The question is at which biaxial strain in its plane the maximum zone-centre phonon frequency without LO shift of BiTeI (single layer) comes to 147.0 cm⁻¹ to within 0.6 cm⁻¹. It is answered by calculations with PBEsol in VASP. The available settings are limited to -1, 0, +1 and +2 %, and each run uses one of these.

Run 1, at 0 %, gives 154.8 cm⁻¹.

With the result above the target and only one point available, a probe at +2 % follows and yields 147.4 cm⁻¹. This meets the target of 147.0 cm⁻¹ within the tolerance, and the search stops here.